## Searching crystals of space group I-4 for one with the wanted formation energy

Among 12 crystals of space group I-4, the aim was to find one whose formation energy is -0.6976 eV/atom, give or take 0.0400 eV/atom. Each candidate was calculated in turn with PET-OMat-S+D3(BJ), using UPET 0.3.1.

Earlier calculations already give us the mean nearest-neighbour distance for every candidate, listed here:

```
candidate   mean nearest-neighbour distance (Å)
Cu2SnPbSe4                                 2.50
Si5GeN8                                    1.75
Cu2ZnSnSe4                                 2.43
TiCu2PbSe4                                 2.47
ZnAlGaSe4                                  2.42
SiGeSn4C4                                  2.10
Al4SeC2S                                   2.07
Ga4SbAs5                                   2.50
HfSi5N8                                    1.76
LiZnPS4                                    2.14
Cd5Te4Se                                   2.74
LaPS4                                      2.21
```

I chose candidates with one trend in mind: in earlier results for crystals of space group I-4, those with a larger mean nearest-neighbour distance tend to have a higher formation energy.

First up was Cd5Te4Se, at -0.3889 eV/atom. Being above the target, this pointed towards a smaller mean nearest-neighbour distance, so I took Cu2SnPbSe4 next, with a mean nearest-neighbour distance of 2.50 Å, and got -0.1986 eV/atom. So Cu2SnPbSe4 broke the rule of thumb by moving away from the target, and the mean nearest-neighbour distance isn't all that matters. The search carries on from here. With the result too high, I turned to LaPS4, which has a smaller mean nearest-neighbour distance (2.21 Å), and obtained -1.1653 eV/atom. A straight line through the last two results puts the target at a mean nearest-neighbour distance of about 2.35 Å. Of those left, ZnAlGaSe4 comes nearest with 2.42 Å, and it gave -0.7070 eV/atom. This crystal fits the target, so no further candidates needed checking.